The question here is at which share of Hf replaced by Zr the volume per atom of Hf3TiO8 (I-42m) reaches 10.664 Å³, within 0.010 Å³, and calculations with LDA in VASP 6.6.1 are used to answer it. Only the settings 0, 33.3, 66.7 and 100 % are open to calculation, which means that the value in question has to be located within this fixed set.

The first run, at 0 %, gives 10.394 Å³. Since the first run used a boundary setting and fell short of the target, there was no choice about the direction in which to proceed. The following run, with 66.7 %, gave 10.574 Å³.

The change was in the right direction but fell short, and a run at 100 %, further along, gives 10.662 Å³. The result falls within the tolerance of the target, and the search is complete after three runs.

A complete record of the runs, listed in the order of their execution, is given in the table below.

```
share replaced (%)  volume per atom (Å³)
0                                 10.394
66.7                              10.574
100                               10.662
```